## Which of the crystals that contain arsenic has the estimated Vickers hardness we need

Among 12 crystals that contain arsenic, the aim was to find one whose estimated Vickers hardness is 5.9 GPa, give or take 0.1 GPa. Each candidate was calculated in turn with PET-MAD-S 1.6+D3(BJ), using UPET. From earlier calculations, the bulk modulus of each candidate is as follows:

```
candidate       structure  bulk modulus (GPa)
In10SbAsP8             Pm                63.0
AlGa4As5              I-4                68.2
Al6SbAs4P            C222                67.6
AlGa3In2As5P           P1                65.2
Al2Ga2InAs5           R3m                65.4
GaAlAs2              P3m1                69.8
AlIn4As5              R3m                60.7
AlIn2As2P              Cm                65.4
Ga6As5P              P3m1                68.6
Al4SbAsP2            Pmm2                69.2
Ga3In3Sb2As2P2     Pmn2_1                58.8
Al2B3As3P2             Cm               104.1
```

I chose candidates with one trend in mind: in earlier results for crystals that contain arsenic, those with a higher bulk modulus tend to have a higher estimated Vickers hardness.

First up was In10SbAsP8, at 4.2 GPa.

That is too low, so the next candidate had a higher bulk modulus: GaAlAs2, at 69.8 GPa. It gave 6.1 GPa.

Fitting a straight line to the last two results gives a bulk modulus of 69.1 GPa or so for the target. Among the rest, Al4SbAsP2 is closest at 69.2 GPa, and its value came to 5.9 GPa.

So this is the crystal in question, and the search ended after three runs.